We run PySCF with LDA on AlBN2 (P-6m2) and change the pressure until the minimum direct gap lands on 1.76 eV, within 0.02 eV. We take the crystal structures as relaxed beforehand with PBE+D3(BJ), and compute everything here on top of them. We can only run calculations at 0, 2, 4 and 8 GPa, so those are the settings we have to work with.

Running first at 0 GPa, we get 2.21 eV. Starting at an end of the range, we get a value that is too high. That leaves one direction to search in. 2 GPa comes next and gives 2.04 eV. Fitting a straight line to the last two results, we land at roughly 5.3 GPa. The closest setting is 4 GPa, and there we get 1.92 eV. We take a linear estimate through the last two runs: about 6.7 GPa. The nearest available setting, 8 GPa, gives 1.75 eV. Close enough: the result sits within the tolerance, so the search ends here.